Calculations with PBEsol in SIESTA are carried out at several settings of biaxial strain in the (001) plane in order to determine where the band gap of SiC3 (P-4m2) reaches 0.846 eV, within 0.030 eV. Runs can be carried out at -2, -1, 0, +1 and +2 % only.

A first calculation is carried out at 0 %. It gives 1.210 eV. As the value is too high and its dependence on the setting is not yet known, the next run is made at −1 %, with the result 1.036 eV. A straight line through the last two runs reaches the target at about −2.1 %. The nearest available setting is −2 %, which gives 0.857 eV. The result matches the target within the tolerance, and the workflow stops after three runs.